# Finding the pressure that gives NaF (rock salt) a target band gap

Using PBEsol in Quantum ESPRESSO 7.5, the pressure was adjusted from run to run to bring the band gap of NaF (rock salt) to 6.14 eV, within 0.03 eV. The available settings are limited to 0, 1.5, 3, 4.5 and 6 GPa.

At 6 GPa, the starting point, the result is 6.65 eV. The first run used a setting at one end of the available range, and its value was too high. Only settings on one side therefore remain, and the next is 3 GPa, which gives 6.40 eV. Drawing a straight line through the last two results puts the target near −0.1 GPa. At 0 GPa, the nearest setting available, the value is 6.12 eV. That lies close enough to 6.14 eV, and the search stops after three runs.